A search among crystals of four elements for a given maximum zone-centre phonon frequency without LO shift

Which of 14 crystals of four elements has a maximum zone-centre phonon frequency without LO shift of 557.06 cm⁻¹, within 20.00 cm⁻¹? To find out, we calculate the maximum zone-centre phonon frequency without LO shift for one candidate after another with PBE+D3(BJ) in CP2K. For each candidate, the bulk modulus is known from earlier work, and the table below summarises it.

| candidate | structure | bulk modulus (GPa) |
|---|---|---|
| RbSnIBr2 | P4/mmm | 20 |
| Al2GaSb2As | P3m1 | 56 |
| GaIn2Sb2As | Imm2 | 47 |
| AlInSbN | P3m1 | 69 |
| InBSbAs | R3m | 69 |
| CdSnBiP | R3m | 40 |
| RbGeIBr2 | P4/mmm | 24 |
| BiSb3Te4Se2 | Cm | 38 |
| AlGaInP3 | Imm2 | 78 |
| GaInSbP | R3m | 57 |
| GaIn2AsN2 | Imm2 | 102 |
| AlGaIn2Sb4 | R3m | 46 |
| Al2GaInO6 | R3 | 195 |
| CdHgTeSe | R3m | 43 |

To pick candidates, we rely on what earlier results for crystals of four elements show: those with a higher bulk modulus mostly also have a higher maximum zone-centre phonon frequency without LO shift. The first candidate is CdSnBiP, and its maximum zone-centre phonon frequency without LO shift comes out as 291.36 cm⁻¹. Below target. The next choice is GaIn2AsN2, with a higher bulk modulus of 102 GPa. Its result is 553.99 cm⁻¹. This is the crystal we were looking for, so the search ends here, after two runs.